# Selection from films with (10-10) faces by surface energy

The search covers 10 films with (10-10) faces, with a target surface energy of 3.008 J/m² and a tolerance of 0.100 J/m². Calculations are made with PBE in GPAW, one candidate at a time. The mean nearest-neighbour distance of each candidate is known from earlier calculations and is listed below.

```
candidate        crystal structure    film  mean nearest-neighbour distance (Å)
ZnO(10-10)                wurtzite  14.2 Å                               1.9541
ScInS3(10-10)             P6_3/mmc  14.4 Å                               2.5265
Sn2PbS3(10-10)               P-3m1   3.6 Å                               2.5699
Fe2Ni(10-10)                 P-3m1   3.5 Å                               2.3226
K2PtF6(10-10)                P-3m1  20.4 Å                               2.1626
SiC(10-10)               NiAs type   9.9 Å                               2.0048
ZrHf2C3(10-10)               P-3m1   5.7 Å                               2.1423
Zr2CN(10-10)                  R-3m   3.8 Å                               2.1401
CuAuGe2(10-10)               P-3m1   6.9 Å                               2.4960
Al6Cu2Ru(10-10)              P-3m1   7.1 Å                               2.4615
```

Earlier results for films with (10-10) faces show that those with a larger mean nearest-neighbour distance mostly have a lower surface energy. This is used to guide the choice of candidates.

The search starts with Fe2Ni(10-10), for which 2.218 J/m² is obtained. This is too low, so a crystal with a smaller mean nearest-neighbour distance is taken next: K2PtF6(10-10), with 2.1626 Å. It gives 0.178 J/m². The result for K2PtF6(10-10) moved away from the target, against the rule of thumb, so the mean nearest-neighbour distance is not all that counts. The search is continued. Since the value is too low, SiC(10-10) is calculated next for its smaller mean nearest-neighbour distance of 2.0048 Å. The result is 2.977 J/m². The crystal sought is thus identified after three runs.